Among 11 crystals that contain platinum, I am looking for one with a longitudinal speed of sound of 4.598 km/s, within 0.050 km/s. I calculate the longitudinal speed of sound one candidate at a time with PET-OMat-S in UPET 0.3.1.

The table below gives the mean nearest-neighbour distance of each candidate, as known from earlier calculations.

```
candidate	mean nearest-neighbour distance (Å)
Ag2PtIr (P4/mmm)	2.741
GdYPt2Sb2 (R3m)	2.863
YNi2Pt3 (Cmmm)	2.621
CoNiPt (Imm2)	2.566
MnPtTe2 (P-3m1)	2.832
ZrNiPt2Ge4 (Pm)	2.513
Al2NiPt (P2_1)	2.476
Fe5Ni3Pt2 (P2/m)	2.520
PdPtSi (P-62m)	2.448
CoPt3 (Cu3Au type)	2.745
NiPtAs4 (P2_1/c)	2.430
```

Earlier results for crystals that contain platinum show that those with a larger mean nearest-neighbour distance mostly have a lower longitudinal speed of sound, and I used this to guide my choice. The first candidate is NiPtAs4, with a longitudinal speed of sound of 4.849 km/s. Since the result is too high, I moved to Al2NiPt, whose mean nearest-neighbour distance is larger at 2.476 Å. The result is 5.359 km/s. The rule of thumb failed for Al2NiPt, whose result moved away from the target. The mean nearest-neighbour distance alone does not settle it, so the search continues. Since the result is too high, I moved to YNi2Pt3, whose mean nearest-neighbour distance is larger at 2.621 Å. The result is 4.361 km/s. Drawing a straight line through the two latest results suggests a mean nearest-neighbour distance of roughly 2.587 Å. The closest remaining crystal is CoNiPt, at 2.566 Å, which yields 4.624 km/s. With this result, I have found the crystal I was looking for, after four runs.